## Screening crystals that contain aluminium for a given minimum direct gap

The task is to find, among 8 crystals that contain aluminium, a crystal with a minimum direct gap of 2.89 eV, within 0.07 eV. We calculate the minimum direct gap for one candidate after another, with PBEsol in VASP 6.6.1.

From earlier calculations, the formation energy of each candidate is already known. The values are listed below.

<table>
<tr><th>candidate</th><th>structure</th><th>formation energy (eV/atom)</th></tr>
<tr><td>KZr2AlO6</td><td>Amm2</td><td>-2.885</td></tr>
<tr><td>YAlIn2N4</td><td>C2/m</td><td>-0.620</td></tr>
<tr><td>ScAlGaN3</td><td>Cm</td><td>-1.234</td></tr>
<tr><td>AlAgS2</td><td>R3m</td><td>-0.716</td></tr>
<tr><td>LaYAl2O6</td><td>P2_1/c</td><td>-3.178</td></tr>
<tr><td>YAl3In2N6</td><td>P3m1</td><td>-0.790</td></tr>
<tr><td>AlCuS2</td><td>I-42d</td><td>-0.839</td></tr>
<tr><td>ZnAl2GeO6</td><td>I4/m</td><td>-1.639</td></tr>
</table>

The choice is guided by what earlier results show for crystals that contain aluminium. Within this group, a higher formation energy mostly comes with a smaller minimum direct gap. We begin with AlCuS2, which gives 1.76 eV. We are below the target, and a crystal with a lower formation energy comes next: ScAlGaN3, at -1.234 eV/atom. Its result is 2.92 eV. This is close enough to the target, so we have found the crystal in question.